**Adjusting the density of Zr4ZnGeC2 (P-6m2) by strain along [11-20] under uniaxial stress**

For Zr4ZnGeC2 (P-6m2), the task is to locate the strain along [11-20] under uniaxial stress that gives a density of 6.428 g/cm³, with a tolerance of 0.007 g/cm³. The runs are done with PBE in VASP. The calculations can only be run at the following settings: -2.4, -1.2, 0, +1.2 and +2.4 %.

The first run, at 0 %, gives 6.458 g/cm³. As stretching a crystal usually lowers its density, and the present value is too high, the search moves towards +2.4 %. With this setting we obtain 6.391 g/cm³. A straight line through the last two runs reaches the target at about +1.1 %. The nearest setting available is +1.2 %, which gives 6.425 g/cm³. This result is close enough to the target of 6.428 g/cm³, and the search stops after three runs.